The task: among 10 crystals that contain arsenic, find one with a Debye temperature of 276.3 K, within 8.0 K. Each candidate takes an HSE06 calculation in VASP 6.6.1, run one after another. The table below lists the mean nearest-neighbour distance of every candidate, taken from earlier calculations.

| candidate | structure | mean nearest-neighbour distance (Å) |
|---|---|---|
| CdSiSbAs | I2_12_12_1 | 2.5109 |
| MgSnAs2 | I-42d | 2.6145 |
| GaInCdSiAs4 | I-4 | 2.4449 |
| CdSiAs2 | I-42d | 2.4337 |
| In2CdSiAs4 | I-42m | 2.4703 |
| Cd2Si2Sb3As | C2 | 2.5310 |
| B2SbAs | P-4m2 | 2.1565 |
| CsZnAs | P-6m2 | 2.9234 |
| LiMgAs | half-Heusler | 2.6667 |
| Mg2SiSnAs4 | I-4 | 2.4549 |

Earlier results show a rule for crystals that contain arsenic: if the mean nearest-neighbour distance is larger, the Debye temperature is mostly lower. The choice follows this rule.

First comes CdSiSbAs: 267.5 K. Since the value is too low, the next candidate has a smaller mean nearest-neighbour distance: In2CdSiAs4 with 2.4703 Å, giving 277.3 K. That is close enough to the target of 276.3 K, so this crystal is the answer.